The question for CdPd5As (P4/mmm) is at which share of Pd replaced by Zn its lattice parameter a reaches 4.019 Å, within 0.003 Å. We answer it with r2SCAN calculations in VASP. Keep in mind that the calculations can only be done at 0, 5, 10 and 20 %.

First up is 5 %, giving 4.029 Å. Too high so far. One run is not enough to know which way to go, so a second one at 20 % follows, giving 4.056 Å. Wrong direction. We turn around and run 0 %, which gives 4.014 Å. No setting hits the target. The target of 4.019 Å falls between the results for 0 % and 5 %, but neither lands within the tolerance. The closest is 0 %, at 4.014 Å. A straight line between the two puts the target at roughly 1.7 %.